## AlGa2InO6 (P-3m1): determination of the biaxial strain in the (10-10) plane required for a specified volume per atom

The aim is to establish, by PBE calculations in CP2K 2026.2, the biaxial strain in the (10-10) plane at which the volume per atom of AlGa2InO6 (P-3m1) equals 11.26 Å³ to within 0.02 Å³. For this study, calculations are possible at -1.5, -0.75, 0, +0.75 and +1.5 % and at no other setting.

The first run, at 0 %, gives 11.17 Å³. The result stands too low, and stretching a crystal usually gives it more volume. On that basis +1.5 % is chosen next and gives 11.33 Å³. The last two runs, joined by a straight line, point to about +0.84 %. The run at +0.75 %, the nearest available, gives 11.25 Å³. That is close enough to the target, and the search stops at this point.